Target: a uniaxial stress of 2.31 GPa (tolerance 0.60 GPa) for Ba2TaFeO6 (P4/mmm), adjusted through the strain along [100] under uniaxial stress. Method: PBE, VASP 6.6.1. Within this data set, the setting takes the values -2.4, -1.2, +1.2 and +2.4 % only.

The search starts at +2.4 %, with a result of 5.11 GPa. The value obtained so far is too high, and more stretching needs more tensile stress. The search therefore moved to −1.2 %, where the result is −2.95 GPa.

A linear estimate based on the last two runs gives about +1.1 %. Of the available settings, +1.2 % is closest. It yields 2.69 GPa. The deviation from the target of 2.31 GPa is within the tolerance, and the search ends after three runs.